The volume per atom of PbSe (rock salt) should reach 34.641 Å³, within 0.300 Å³. The share of Se replaced by Te needed for this is found from PET-MAD-S 1.6 calculations in UPET. Calculations are available only at the following settings: 0, 25, 50, 75 and 100 %.

The search begins at 25 %, with a result of 31.086 Å³. Since the value is too low and its trend unknown, a second run is made at 75 %. It yields 33.849 Å³. A straight line through the last two runs reaches the target at about 89 %. The nearest available setting, 100 %, gives 35.119 Å³. The target of 34.641 Å³ falls between the results for 75 % and 100 %, which are neighbours among the available settings. Neither result is within the tolerance, so the search ends without a match. The nearest value, 35.119 Å³, comes from 100 %, and linear interpolation places the target at about 91 %.